Finding the biaxial strain in the (0001) plane at which the minimum direct gap of Ga5As4P (R3m) is 0.621 eV, within 0.010 eV, took several PBEsol calculations in VASP, which I describe below. I should add that I can only run the calculations at 0, +0.5, +1 and +1.5 % and at nothing in between.

The first run, at +1.5 %, gave 0.408 eV.

With the first run at the very end of the range and its value too low, there was just one direction left to go. +0.5 % came next and gave 0.580 eV.

This was in the right direction but still short, so I continued to 0 % and got 0.622 eV.

Since this lies within the tolerance, the search was complete after three runs.

An interpolation between the runs puts exactly 0.621 eV at around +0.012 %.

Here are all the runs I just described, in the order I made them:

| strain (%) | minimum direct gap (eV) |
|---|---|
| 1.5 | 0.408 |
| 0.5 | 0.580 |
| 0 | 0.622 |